Target: a surface energy of 2.418 J/m² ± 0.006 J/m² for WSi2 (I4/mmm), by adjusting the thickness of a film with (001) faces. Calculations: PBE, CP2K 2026.2. Runs are only possible at the settings 3.9, 7.9, 11.8 and 15.7 Å.

We start at 15.7 Å and obtain 2.537 J/m². 11.8 Å is tried next and gives 2.536 J/m². It was the only direction left, because the first run used an extreme setting and its value was too high. The change was in the right direction but too small. A run at 7.9 Å yields 2.466 J/m². The last step went the right way but not far enough, so the next run is at 3.9 Å. It gives 2.421 J/m². This meets the target of 2.418 J/m² within tolerance, and the search ends after four runs in total.